# Adjustment of biaxial strain in the (001) plane toward a set volume per atom for ZrHfO4 (P-4m2)

This search sought the biaxial strain in the (001) plane giving ZrHfO4 (P-4m2) a volume per atom of 10.913 Å³, within 0.030 Å³. All runs used PET-MAD-S 1.6 with UPET 0.3.1. Runs were possible only at -1.6, -0.8, 0, +0.8 and +1.6 %.

At 0 %, the first run gave 11.208 Å³.

The last value came out too high. As stretching a crystal usually gives it more volume, the appropriate side was clear, and -0.8 % produced 11.066 Å³.

A straight line through the last two runs reached the target at about -1.66 %. The nearest available setting, -1.6 %, gave 10.929 Å³.

The result fell inside the tolerance, so no further runs were made. The search took three runs.